We want to find the biaxial strain in the (001) plane at which KLaRu2O6 (Amm2) has a maximum zone-centre phonon frequency without LO shift of 628 cm⁻¹, give or take 8 cm⁻¹. To find it, we run PBEsol calculations in the unnamed plane-wave code. The available settings are limited to 0, +1.5, +3 and +4.5 %.

The first calculation is done at +3 %. It comes out at 682 cm⁻¹. Since the value is too high and one run shows no direction, we add a run at 0 %. It comes out at 786 cm⁻¹. Drawing a straight line through the last two results, we expect the target near +4.6 %. We take the closest available setting, +4.5 %, and get 629 cm⁻¹. That is within the tolerance, so the search ends here.